For BN (zinc blende), the share of B replaced by Al is changed until the volume per atom is 10.573 Å³, within 0.200 Å³. All runs are done with PBE in VASP. Only the values 0, 25, 50, 75 and 100 % can be sampled in the calculations.

At 50 %, the first run gives 8.193 Å³. The value is too low. With one run, the direction is not yet known. A second run at 0 % gives 5.957 Å³. The last step went the wrong way. The next run is at 75 %, on the other side, and gives 9.383 Å³. The last change helped but fell short. At 100 %, further along, the result is 10.656 Å³. This result lies close enough to the target of 10.573 Å³. The search stops after four runs.